The question is at which pressure the mean nearest-neighbour distance of MgZnO2 (Cm) reaches 1.9134 Å, within 0.0030 Å. Calculations with PBEsol in the unnamed code answer it. Only the settings 0, 3, 6 and 12 GPa are available for runs.

The first setting is 0 GPa. It yields 1.9668 Å. The current value is too high. It is known that pressure usually brings the atoms closer together. The next setting is chosen on that basis. The run uses 6 GPa. It gives 1.9393 Å.

The last two results define a straight line. It meets the target near 11.7 GPa. The next run is at 12 GPa, the nearest available setting, and gives 1.9152 Å. The tolerance is met. The search concludes with three runs in total.

The following table gives every run described so far. The rows follow the order in which the runs were made.

| pressure (GPa) | mean nearest-neighbour distance (Å) |
|---|---|
| 0 | 1.9668 |
| 6 | 1.9393 |
| 12 | 1.9152 |